The goal is a maximum zone-centre phonon frequency without LO shift of 243.27 cm⁻¹, within 2.00 cm⁻¹, among 10 crystals that contain iron. Each candidate is calculated in turn, using EAM in LAMMPS. For each candidate, the mean nearest-neighbour distance from earlier calculations is as follows.

| candidate | mean nearest-neighbour distance (Å) |
|---|---|
| Fe2Co2Pd (R3m) | 2.532 |
| Fe2Co2Ni (I4mm) | 2.449 |
| Fe4Co3Ni (Pmm2) | 2.511 |
| Fe2Co2Ni3Pd (Pmm2) | 2.517 |
| FeCo2Pd2 (C2/m) | 2.562 |
| FeNi4 (C2/m) | 2.443 |
| FeCoNi (P2/m) | 2.503 |
| FeCo6Pt7 (P4/mmm) | 2.614 |
| Fe7Co4Ni3 (Pm) | 2.510 |
| Fe2CoPd (Pmmm) | 2.539 |

Guiding the search is a trend seen earlier in crystals that contain iron, whose members with a larger mean nearest-neighbour distance mostly show a lower maximum zone-centre phonon frequency without LO shift.

We start with FeNi4, which gives 404.21 cm⁻¹.

The value lies above the target. Next is FeCo6Pt7, whose mean nearest-neighbour distance of 2.614 Å is larger, and it gives 243.88 cm⁻¹.

With this result, the crystal that was looked for is found after two runs.